## Search over biaxial strain in the (110) plane for a target strain normal to the plane in SiGeO4 (I-4)

We looked for the biaxial strain in the (110) plane at which SiGeO4 (I-4) has a strain normal to the plane of -0.9 %, to within 0.1 %, using PBE in GPAW 26.7.0. Runs were only possible at -1.5, -0.75, +0.75 and +1.5 %.

The first run, at -0.75 %, gave 0.4 %. Because a crystal that is stretched in a plane usually gets thinner across it and the last result was too high, the next setting followed directly: +0.75 %. Its run gave -0.5 %. The last two runs, joined by a straight line, pointed to about +1.42 %. The next run was at +1.5 %, the nearest available setting, and gave -0.9 %. That result met the target of -0.9 %, and no further runs were made.